One candidate at a time, SevenNet-0+D3(BJ) calculations in SevenNet give the minimum optical phonon frequency of 11 crystals that contain tungsten, with the aim of reaching 32 cm⁻¹ within 3 cm⁻¹.

For each candidate, the bulk modulus is already known from earlier calculations and is given below.

| candidate | bulk modulus (GPa) |
|---|---|
| W4Te3Se5 (Cm) | 56.61 |
| WMoTe4 (Cm) | 49.54 |
| AlGaWO6 (P-42_1m) | 205.50 |
| WSiGe2O8 (C2/m) | 216.11 |
| WMo3Se2S6 (Imm2) | 57.68 |
| WMoTe2Se2 (P-6m2) | 63.07 |
| Cu2WP2Cl2 (Fmm2) | 23.72 |
| W2MoSe3S3 (Cm) | 59.41 |
| WMo3S8 (Pmm2) | 71.60 |
| W4Te3Se5 (P3m1) | 54.69 |
| W4Te3S5 (Pm) | 49.06 |

In earlier results for crystals that contain tungsten, a higher minimum optical phonon frequency is mostly found together with a higher bulk modulus. This helps in picking the next candidate.

The first result is that of W4Te3Se5 (P3m1): 10 cm⁻¹. With the value too low, a candidate with a higher bulk modulus follows. WMo3S8, whose bulk modulus is 71.60 GPa, gives 30 cm⁻¹. This is the crystal sought, since its result meets the target of 32 cm⁻¹.